The target is an in-plane stress of -0.8 GPa for CsSnI2Br (P4/mmm), within 0.1 GPa. I varied the biaxial strain in the (001) plane and calculated each setting with PET-OMAD-S in UPET. I can only run it at -1.5, -0.75, +0.75 and +1.5 %.

Starting at -0.75 %, I got -0.4 GPa.

Right now the value is too high. Since more stretching needs more tensile stress, I moved to -1.5 %. The value there is -0.8 GPa.

This one is within the tolerance. The search is finished.